**A computational search of crystals of space group P4/mmm for a specified density**

Which of 9 crystals of space group P4/mmm has a density of 4.03 g/cm³, within 0.30 g/cm³? We calculate the density one candidate at a time with rev-vdW-DF2 in CP2K 2026.2. Known values of mean atomic mass for the candidates are as follows.

```
candidate,mean atomic mass (u)
Zn3SnSe4,78.8
BaPd2P2,82.4
Rb2GaTlCl6,65.8
Nb2CuRu,87.6
MgO,20.2
Pt3Ir,194.4
K3BaSe2Br,70.4
Rb2LuTlCl6,76.3
ReWO6,58.3
```

Among crystals of space group P4/mmm, previous calculations indicate that those with a higher mean atomic mass tend to have a higher density. The search uses this trend.

Starting with Pt3Ir, we obtain a density of 21.26 g/cm³.

This is too high, so a crystal with a lower mean atomic mass follows: ReWO6, with 58.3 u. It gives 7.18 g/cm³.

A straight line through the last two results puts the target at a mean atomic mass of about 27.9 u. Of the remaining candidates, MgO comes nearest (20.2 u) and gives 2.07 g/cm³.

The search ends without a match. The results so far and the guiding rule place the wanted crystal at a mean atomic mass between 20.2 u and 58.3 u, yet no untried candidate lies in that interval. The closest result, 2.07 g/cm³, belongs to MgO.